At which pressure does the lattice parameter a of BAs (zinc blende) reach 4.7645 Å, within 0.0050 Å? We answer this with PBE+D3 calculations in CP2K. The calculations can be set up for the following settings and no others: 0, 2.5, 5 and 10 GPa.

We start at 0 GPa and obtain 4.7940 Å. The value so far is too high. Since pressure usually shortens the lattice parameters, the next run uses 2.5 GPa. It gives 4.7647 Å. This meets the target of 4.7645 Å within the tolerance, and the search stops.